## FeAs (Pnma): finding the biaxial strain in the (100) plane that gives the wanted volume per atom

Goal for FeAs (Pnma): find the biaxial strain in the (100) plane that gives a volume per atom of 13.026 Å³, to within 0.020 Å³. Runs are done in VASP 6.6.1 at the PBEsol level. Calculations are limited to -1.5, -0.75, 0, +0.75 and +1.5 %.

Run 1, at 0 %, yields 12.910 Å³. So far the value is too low. Known from physics: stretching a crystal usually gives it more volume. Next run uses +0.75 % and gives 13.027 Å³. Close enough to 13.026 Å³. Stopped after two runs. Between the runs, the exact value of 13.026 Å³ would be hit at roughly +0.744 %.